**Which of the crystals of three elements meets a set elastic constant C11**

Which of 11 crystals of three elements has an elastic constant C11 of 73 GPa, within 10 GPa? To answer this, MACE-MPA-0 calculations in MACE 0.3.16 were run for one candidate at a time.

Each candidate's mean nearest-neighbour distance, as obtained in earlier calculations, is given in the following table.

```
candidate                  mean nearest-neighbour distance (Å)
TiGeO3 (cubic perovskite)                                 2.11
Al2Ga2Pd7 (P-6m2)                                         2.58
V3FeSi4 (R3)                                              2.39
NbSnC2 (P-4m2)                                            2.15
Si6Ge5Sn (P3m1)                                           2.41
MnZnTe2 (P-3m1)                                           2.90
ScCo3C (Pm-3m)                                            2.05
Mg4Ta2Se9 (P-3c1)                                         2.60
YZnPt (I4mm)                                              2.87
Hf3CN2 (I4/mmm)                                           2.25
CoRuSi2 (P4/mmm)                                          2.45
```

The choice of candidates followed a trend seen in earlier results for crystals of three elements: where the mean nearest-neighbour distance was larger, the elastic constant C11 was mostly lower.

For CoRuSi2, the first candidate, the result was 392 GPa. Above target, so the search moved to a larger mean nearest-neighbour distance: MnZnTe2 (2.90 Å) gave 66 GPa. This crystal met the target, so the search stopped here.